We searched for the strain along [11-20] under uniaxial stress that gave Zn2Hg3Te3Se2 (R3m) a density of 6.803 g/cm³, within 0.006 g/cm³. The calculations used PBE in the unnamed plane-wave code. The available settings were -2.4, -1.2, 0, +1.2 and +2.4 %. No others could be used.

The first run was at 0 %. It gave 6.743 g/cm³.

The current value was too low. The next step followed from the fact that stretching a crystal usually lowers its density. We chose -1.2 %. It gave 6.771 g/cm³.

A straight line through the last two runs reached the target at about -2.6 %. The nearest available setting was -2.4 %. It gave 6.803 g/cm³.

That met the tolerance. The search was over after three runs.